## Formation energy of crystals that contain tungsten: search for a target value

The formation energy was to come to -0.424 eV/atom, within 0.030 eV/atom, for one of 12 crystals that contain tungsten. The candidates were calculated singly with PET-OMat-S in UPET 0.3.1. Earlier calculations had already given the mean nearest-neighbour distance of every candidate. These values are listed below.

| candidate | structure | mean nearest-neighbour distance (Å) |
|---|---|---|
| CrFe10W | Cm | 2.4335 |
| Al2W3 | C2/m | 2.7030 |
| Ta2WCN2 | Pm | 2.0880 |
| W3Mo5N8 | Cm | 2.1746 |
| Ta2Nb2CrWN6 | P-6 | 2.0645 |
| PdPtW6 | P4/mmm | 2.8173 |
| PtWMo2 | P4/mmm | 2.7925 |
| TaVW2 | P2/m | 2.7104 |
| Al5W2N7 | P-6m2 | 2.0946 |
| W5Si9Ge | Fmm2 | 2.6128 |
| FeW | Cmmm | 2.6162 |
| Co3W3Si2GeSn | Pm | 2.3506 |

Previous results for crystals that contain tungsten indicated that the formation energy mostly rose with the mean nearest-neighbour distance, those with a larger mean nearest-neighbour distance having a higher formation energy. The search followed this. First, Al5W2N7 was calculated: -0.600 eV/atom. Since the value fell short of the target, W3Mo5N8, with its larger mean nearest-neighbour distance of 2.1746 Å, was taken next, giving -0.418 eV/atom. This one fell within the tolerance and was taken as the result of the search for -0.424 eV/atom.